Calculations with PBEsol in VASP 6.6.1 determine at which share of Pd replaced by Ir the linear thermal expansion coefficient at 300 K of Pd (fcc) reaches 8.31 ×10⁻⁶/K within 0.20 ×10⁻⁶/K. Computations were restricted to 0, 25, 50, 75 and 100 %.

The first run, at 0 %, gives 10.30 ×10⁻⁶/K. The value from the first run, made at an extreme setting, exceeds the target. The search therefore moves to the settings on one side, starting with 25 %, which gives 9.06 ×10⁻⁶/K. A straight line through the last two runs reaches the target at about 40 %. The nearest available setting, 50 %, gives 8.21 ×10⁻⁶/K. The result matches the target of 8.31 ×10⁻⁶/K within tolerance, and no further runs are needed.